The task: find the pressure that gives BAsO4 (I-4) a mean nearest-neighbour distance of 1.490 Å, within 0.001 Å. We calculate with LDA in VASP 6.6.1. Only a fixed set of settings is available: 0, 2.5, 5 and 10 GPa.

The first run, at 0 GPa, gives 1.501 Å. Our current result is too high. Because pressure usually brings the atoms closer together, we choose 2.5 GPa next. That run gives 1.498 Å. The last two runs give a linear estimate of about 9.2 GPa. We choose 10 GPa, the closest setting, and find 1.490 Å. This meets the target of 1.490 Å. The search ends.